I looked for a crystal among 10 chlorine-doped crystals that contain selenium with a substitution energy of -0.52 eV, give or take 0.04 eV. Each candidate was calculated in turn with PET-OMAD-S in UPET. From earlier calculations I have the distance to the site's neighbours for every candidate:

| candidate | crystal structure | defect | mean distance to neighbours (Å) |
|---|---|---|---|
| Sn4Pb2Se3S3 | Pm | Cl-doped, cell of 24 atoms | 3.0655 |
| Cd2SeS | P4/mmm | Cl-doped, cell of 32 atoms | 2.8967 |
| In2Se3 | P6_1 | Cl-doped, cell of 30 atoms | 2.8137 |
| Zn2TeSe | P-4m2 | Cl-doped, cell of 32 atoms | 2.6562 |
| Cu2SeBr | R3m | Cl-doped, cell of 28 atoms | 2.3489 |
| Sn3TeSe2 | P-3m1 | Cl-doped, cell of 24 atoms | 3.1244 |
| NiTeSe | P3m1 | Cl-doped, cell of 27 atoms | 2.3809 |
| TaSeS | – | Cl-doped, sheet, cell of 36 atoms | 2.6527 |
| Zn2SeS | P-4m2 | Cl-doped, cell of 32 atoms | 2.5775 |
| Cd3HgTe3Se | R3m | Cl-doped, cell of 32 atoms | 3.0012 |

Earlier results for chlorine-doped crystals that contain selenium show that those with a larger distance to the site's neighbours mostly have a lower substitution energy. I used this to guide the choice.

1. For Cl-doped Zn2SeS, the first one I calculated, the substitution energy is 0.64 eV.
2. Too high. I moved to Cl-doped Sn4Pb2Se3S3, whose distance to the site's neighbours is larger at 3.0655 Å, and got -0.37 eV.
3. That is too high, so next is a crystal with a larger distance to the site's neighbours: Cl-doped Sn3TeSe2, with 3.1244 Å. It gives -0.51 eV.

This is the crystal I was looking for, so the search ends here.